The search ran over 8 crystals with the wurtzite structure, looking for a bulk modulus of 42.8 GPa within 4.0 GPa. Candidates were calculated one after another with vdW-DF-C09 in SIESTA. Earlier calculations had already given us the mean nearest-neighbour distance of all the candidates. They are listed here.

```
candidate  mean nearest-neighbour distance (Å)
AlP                                      2.382
InP                                      2.565
GaP                                      2.375
BN                                       1.568
InSb                                     2.840
BP                                       1.972
ZnO                                      1.973
InAs                                     2.655
```

Earlier results for crystals with the wurtzite structure showed that those with a larger mean nearest-neighbour distance mostly had a lower bulk modulus. We used that to guide the choice.

The search began with ZnO, at 155.4 GPa. To bring the value down, the next pick had a larger mean nearest-neighbour distance. It was AlP, whose mean nearest-neighbour distance was 2.382 Å, and the result was 82.6 GPa. From the last two results, a straight line gave about 2.606 Å as the mean nearest-neighbour distance to aim for. Among the remaining crystals InP was closest, at 2.565 Å, and it gave 64.2 GPa. Joining the last two results with a straight line, we put the target at a mean nearest-neighbour distance of roughly 2.778 Å. We took InSb, the closest one left at 2.840 Å, and got 41.9 GPa. So InSb met the target, at 41.9 GPa.